**Tuning the volume per atom of Al8Sb3As3P2 (P3m1) by strain along [0001] under uniaxial stress**

The aim is to find the strain along [0001] under uniaxial stress at which the volume per atom of Al8Sb3As3P2 (P3m1) reaches 24.32 Å³, within 0.03 Å³. This is determined with PET-MAD-S 1.6 calculations in UPET 0.3.1. Runs are available at -2.4, -1.2, 0, +1.2 and +2.4 % and at no intermediate or further settings.

A first run at +2.4 % results in 25.00 Å³. It is known that stretching a crystal usually gives it more volume. With the current value too high, this points to +1.2 % as the next setting. The run gave 24.82 Å³.

Drawing a straight line through the last two points puts the target near -2.1 %. The run at -2.4 %, the nearest available setting, gives 24.31 Å³. Since this is close enough to 24.32 Å³, the search is complete.